Finding the strain along [0001] under uniaxial stress that gives Cd4TeSeS2 (P3m1) the wanted mean nearest-neighbour distance

To find the strain along [0001] under uniaxial stress that brings the mean nearest-neighbour distance of Cd4TeSeS2 (P3m1) to 2.5799 Å, within a tolerance of 0.0005 Å, a sequence of PBEsol calculations was run with GPAW 26.7.0. In practice this question can only be addressed at -3, -2, -1 and 0 %, since these are the only settings at which runs are possible.

Starting at -1 %, one obtains 2.5759 Å. The result so far was too low, and since stretching a crystal usually moves its atoms apart, the next run used 0 %, which gave 2.5800 Å. As this result falls within the tolerance around the target of 2.5799 Å, the search stopped at this point.